**The thickness of a film with (11-20) faces at which Zn2Cd2TeS3 (P3m1) attains a prescribed minimum direct gap**

The target is a minimum direct gap of 1.613 eV for Zn2Cd2TeS3 (P3m1), with a tolerance of 0.070 eV. The thickness of a film with (11-20) faces is varied between runs, each calculated with r2SCAN in the unnamed code. The structures used here are those obtained earlier by relaxation with PBEsol. At settings other than 4, 6.1, 8.1 and 10.1 Å, no runs could be done.

A first run is made at 8.1 Å. It gives 1.983 eV.
As the value is too high and its dependence on the setting is not yet known, a second calculation is performed at 4 Å. It yields 3.066 eV.
The change moved the result away from the target, so the setting is taken to the other side, to 10.1 Å. This gives 1.630 eV.
With this value the tolerance is met, and the search is complete.

The following table records each run in the sequence in which it was made.

<table>
<tr><th>thickness (Å)</th><th>minimum direct gap (eV)</th></tr>
<tr><td>8.1</td><td>1.983</td></tr>
<tr><td>4</td><td>3.066</td></tr>
<tr><td>10.1</td><td>1.630</td></tr>
</table>